# Finding the biaxial strain in the (001) plane that gives SnSe (rock salt) a target strain normal to the plane

The task is to find the biaxial strain in the (001) plane at which SnSe (rock salt) has a strain normal to the plane of 0.369 %, to within 0.040 %. The strain normal to the plane is calculated with PBE in GPAW 26.7.0. Keep in mind that the crystal can be computed at -2, -1, +1 and +2 % only.

At +2 %, the first calculation gives -0.381 %. The value so far is too low. Since a crystal that is stretched in a plane usually gets thinner across it, the next setting to try is -1 %, which gives 0.186 %. A straight line through the last two runs reaches the target at about -2.0 %. The nearest available setting is -2 %, which gives 0.384 %. That result is close enough to 0.369 %, and the search stops after three runs.